**The strain along [1-100] under uniaxial stress at which AlN (wurtzite) has the wanted c-axis lattice thermal conductivity at 300 K**

Which strain along [1-100] under uniaxial stress puts the c-axis lattice thermal conductivity at 300 K of AlN (wurtzite) at 242.46 W/(m K), within 2.00 W/(m K)? Calculations with PET-MAD-S 1.6 in UPET 0.3.1 settle it. Runs are only available at -3, -1.5, 0, +1.5 and +3 %.

First run at 0 %, result 268.90 W/(m K). Too high. With one point the direction is unclear, so a second run at −1.5 % gives 281.94 W/(m K). A linear estimate from the last two runs points to about +3.0 %, so I ran the nearest setting, +3 %: 243.43 W/(m K). That is within the tolerance, so the search stops here.